At which pressure does the mean nearest-neighbour distance of BaTiO3 (cubic perovskite) come to 2.1651 Å, within 0.0010 Å? Calculations with PET-OMat-S in UPET are used to answer this. Runs can be performed at 0, 1.5, 3 and 4.5 GPa, and at no other setting.

Starting at 0 GPa, the calculation returns 2.1838 Å. It is known that pressure usually brings the atoms closer together. As the value was too high, the search moved to 3 GPa, and the result was 2.1708 Å.

Linear estimation from the last two runs places the target near 4.3 GPa. The closest available setting, 4.5 GPa, gives 2.1647 Å. The deviation from the target is within the tolerance. The search therefore ends.

The runs described above are given in the table below in chronological order.

| pressure (GPa) | mean nearest-neighbour distance (Å) |
|---|---|
| 0 | 2.1838 |
| 3 | 2.1708 |
| 4.5 | 2.1647 |